## Which biaxial strain in the (0001) plane brings the mean nearest-neighbour distance of Ti4ZnPbN2 (P-6m2) to a set value?

You vary the biaxial strain in the (0001) plane for Ti4ZnPbN2 (P-6m2) until its mean nearest-neighbour distance comes to 2.282 Å within 0.001 Å. The calculations run in the unnamed plane-wave code with HSE06. Only the settings -0.8, 0, +0.8 and +1.6 % are available for runs.

The search begins at +1.6 %, which gives 2.299 Å. So far the result is too high. We know that stretching a crystal usually moves its atoms apart. This tells us which side to search, and the next run uses +0.8 %, which gives 2.292 Å. A linear estimate from the last two runs points to about -0.34 %. You take the closest setting, 0 %, and get 2.286 Å. The last two runs, joined by a straight line, suggest about -0.53 %. The closest available choice is -0.8 %, and it yields 2.281 Å. The value is within the tolerance, and the search ends after four runs.